Finding the biaxial strain in the (010) plane that gives Si3Ge4Sn (Amm2) a chosen volume per atom

The volume per atom of Si3Ge4Sn (Amm2) is to be brought to 23.1 Å³, within 0.1 Å³, by a suitable choice of biaxial strain in the (010) plane. The calculations use PBE in GPAW. Runs are possible at -2.4, -1.2, 0, +1.2 and +2.4 %, and not at any setting in between.

Starting at 0 %, the calculation gives 23.9 Å³. Here the value is too high, and stretching a crystal usually gives it more volume. This points to −1.2 % as the next setting, which yields 23.5 Å³. Drawing a straight line through the two latest points puts the target at roughly −2.4 %. At −2.4 %, the nearest available setting, the result is 23.1 Å³. This meets the target of 23.1 Å³ within the tolerance, and no further runs are needed.